**Search among crystals that contain cadmium by band gap**

A band gap of 3.7 eV, within 0.1 eV, is the target for a search among 12 crystals that contain cadmium. Each candidate is calculated in turn with PBE0@PBE in GPAW. The calculations were performed on structures relaxed in advance with r2SCAN.

Known values of mean atomic mass for all candidates are given in the following table.

| candidate | structure | mean atomic mass (u) |
|---|---|---|
| CdZnS2 | P3m1 | 60.5 |
| CaZn6CdS8 | P-42m | 50.1 |
| Cd4Si3GeN8 | P1 | 44.9 |
| CdSnO3 | R-3 | 55.8 |
| CdMoSnO6 | P312 | 47.0 |
| Cd4SeS3 | P-43m | 78.1 |
| CdAl2O4 | spinel | 32.9 |
| CdHgS2 | R3m | 94.3 |
| Mg2ZnCdSeS3 | Cm | 50.2 |
| Cd2GeSn2O8 | C2/m | 51.0 |
| Zn3CdHg2S6 | Cm | 75.2 |
| MgZn2CdO4 | P3m1 | 41.4 |

For crystals that contain cadmium, earlier results indicate that the band gap is mostly smaller where the mean atomic mass is higher. Candidates are chosen accordingly.

The search starts with CdMoSnO6, which gives 4.3 eV. A higher mean atomic mass is sought because the last value is too high. The candidate CdSnO3 (55.8 u) is taken and gives 3.4 eV. The last two results, joined by a straight line, point to a mean atomic mass of about 52.9 u. The candidate Cd2GeSn2O8, with 51.0 u, lies closest and gives 2.9 eV. A step away from the target is seen for Cd2GeSn2O8, against the rule of thumb. The mean atomic mass is thus not all that matters. The search is resumed. A lower mean atomic mass is sought because the last value is too low. The candidate CaZn6CdS8 (50.1 u) is taken and gives 3.7 eV. The search is concluded after four runs. The candidate CaZn6CdS8 gives 3.7 eV, which meets the target of 3.7 eV.